We want to find, among 10 crystals of space group C2/m that contain sulfur, one whose density is 5.79 g/cm³ to within 0.20 g/cm³. Each candidate is calculated in turn with MACE-MPA-0 in MACE.

Below we list the mean atomic mass of all candidates, which is already known.

```
candidate  mean atomic mass (u)
Co3Bi2S2                     94
Sn5Se3S2                     89
Pb5SeS4                     124
Cu2SO5                       30
BiS2                         91
Cs2LaLuS4                    88
AgPS3                        47
LiPS3                        27
Sn4TeSeS2                    93
V2NiS4                       41
```

The choice is guided by a trend seen in earlier results for crystals of space group C2/m that contain sulfur: a higher mean atomic mass mostly comes with a higher density.

1. Starting with Co3Bi2S2, we obtain 8.65 g/cm³.
2. The value lies above the target, so the next candidate should have a lower mean atomic mass. We choose AgPS3 (47 u) and obtain 3.16 g/cm³.
3. The value lies below the target, so the next candidate should have a higher mean atomic mass. We choose BiS2 (91 u) and obtain 5.87 g/cm³.

The result agrees with 5.79 g/cm³ within the tolerance, so this is the crystal that was sought.